How pressure controls the volume per atom of ZnPbSeS (P4/mmm)

We look for the pressure that gives ZnPbSeS (P4/mmm) a volume per atom of 21.62 Å³, to within 0.08 Å³. Each run is a PBEsol calculation in Quantum ESPRESSO. We may pick from 0, 2, 4 and 6 GPa. No other setting can be run.

The search begins at 0 GPa, with a result of 22.32 Å³. We know that pressure lowers the volume per atom. The current value is too high. This points to 2 GPa as the next setting. The result is 21.67 Å³. That is close enough to 21.62 Å³. The search stops after two runs.